Matching a wanted bulk modulus among crystals that contain antimony

We have 9 crystals that contain antimony and want one with a bulk modulus of 70 GPa, give or take 2 GPa. Each candidate gets its own MACE-MPA-0+D3(BJ) calculation in MACE 0.3.16. Each candidate's mean nearest-neighbour distance comes from earlier calculations and appears in the table below.

\begin{tabular}{lrr}
\hline
candidate & structure & mean nearest-neighbour distance (Å) \\
\hline
Al3Ga3Sb2As3P & P31m & 2.445 \\
TaFeSb & half-Heusler & 2.538 \\
Ga2SbP & Pmc2\_1 & 2.439 \\
Al4Ga2Sb3AsP2 & P1 & 2.431 \\
Ga6Sb3As2P & Cm & 2.477 \\
Sb4Te3S3 & R3m & 2.878 \\
Bi5Sb3Se12 & Pm & 2.761 \\
Al2Ga4Sb3P3 & Pmm2 & 2.446 \\
BiSbI3Cl3 & P3 & 2.762 \\
\hline
\end{tabular}

For crystals that contain antimony, earlier results link the two properties in opposite directions: where the mean nearest-neighbour distance is larger, the bulk modulus is mostly lower. That pattern steers the search.

1. First up is Ga6Sb3As2P, yielding 65 GPa.
2. Since the value lies below the target, we choose Al2Ga4Sb3P3 for its smaller mean nearest-neighbour distance, 2.446 Å. Its result is 71 GPa.

This crystal fits the target, and the search finishes after two runs.